I looked for the pressure that brings the volume per atom of BaSnSO2 (P4/mmm) to 16.827 Å³, within 0.050 Å³, using PBEsol in Quantum ESPRESSO and trying one setting after another. I should add that I can only run the calculations at 0, 1.5, 3 and 6 GPa and at nothing in between.

I started at 0 GPa and got 17.765 Å³. Since the value was too high and pressure lowers the volume per atom, the sensible next step was 1.5 GPa. It gave 17.500 Å³. A straight line through the last two runs reaches the target at about 5.3 GPa, and the nearest setting available is 6 GPa, which gave 16.824 Å³. This run, at 6 GPa, gave 16.824 Å³, which is close enough to 16.827 Å³, and so three runs were enough.

Here are all the runs I just described, in the order I made them:

| pressure (GPa) | volume per atom (Å³) |
|---|---|
| 0 | 17.765 |
| 1.5 | 17.500 |
| 6 | 16.824 |